### Locating the biaxial strain in its plane that yields a desired film height for PtSeS (single layer)

For PtSeS (single layer), we vary the biaxial strain in its plane until the film height matches 2.58 Å to within 0.01 Å, calculated with rev-vdW-DF2 in CP2K. No setting other than -0.8, 0, +0.8 and +1.6 % can be sampled.

At 0 %, the initial calculation yields 2.61 Å.

The value is too high. To learn which way to move, a second run at −0.8 % is made, giving 2.64 Å.

The last two results, joined by a straight line, meet the target at roughly +0.80 %. At +0.8 %, the nearest setting, the calculation yields 2.58 Å.

This lies within the tolerance, and the search ends after three runs.